For Ti2TeSe3 (P3m1), the biaxial strain in the (0001) plane is varied until the calculated volume per atom equals 22.426 Å³ within 0.030 Å³. All runs use PBE+D3(BJ) in VASP. Calculations are available only at the settings -1, -0.5, 0, +0.5 and +1 %.

The initial run is made at 0 % and gives 22.288 Å³. It is established that stretching a crystal usually gives it more volume. Since the value so far is too low, the search moved to +0.5 %, where the calculation gave 22.419 Å³. Since this value is within the tolerance of the target value, no further runs are needed.